In this protocol the density of 12 crystals of space group Cc that contain tellurium is calculated one crystal after the other with HSE06 in VASP until one of them reaches 5.439 g/cm³ within 0.080 g/cm³. The table below gives the known mean atomic mass of all candidates.

<table>
<tr><th>candidate</th><th>mean atomic mass (u)</th></tr>
<tr><td>CdAg2SnTe3S</td><td>107.7</td></tr>
<tr><td>Li2SnTe3</td><td>85.9</td></tr>
<tr><td>Ag2HgSnTe3S</td><td>118.7</td></tr>
<tr><td>Ga2TeSeS</td><td>75.6</td></tr>
<tr><td>InCuTeS</td><td>84.5</td></tr>
<tr><td>AlGaTeSeS</td><td>67.1</td></tr>
<tr><td>Ga2Te3</td><td>104.4</td></tr>
<tr><td>AlGaTeS2</td><td>57.7</td></tr>
<tr><td>InAgTeSe</td><td>107.3</td></tr>
<tr><td>Al2TeSeS</td><td>58.5</td></tr>
<tr><td>Ga2Te2Se</td><td>94.7</td></tr>
<tr><td>MgAg2SnTe3S</td><td>96.7</td></tr>
</table>

Earlier results for crystals of space group Cc that contain tellurium show that those with a higher mean atomic mass mostly also have a higher density, and this guides the choice of the next candidate.

1. For AlGaTeS2, with which the search opens, the result is 3.692 g/cm³.
2. To raise the value toward the target, a crystal with a higher mean atomic mass is chosen next: MgAg2SnTe3S, at 96.7 u, which gives 5.177 g/cm³.
3. From the last two results on a straight line, the target lies at about 103.6 u in mean atomic mass. The run on Ga2Te3 (104.4 u) gives 5.444 g/cm³.

With this value inside the tolerance, the crystal sought has been found, and the search ends after three runs.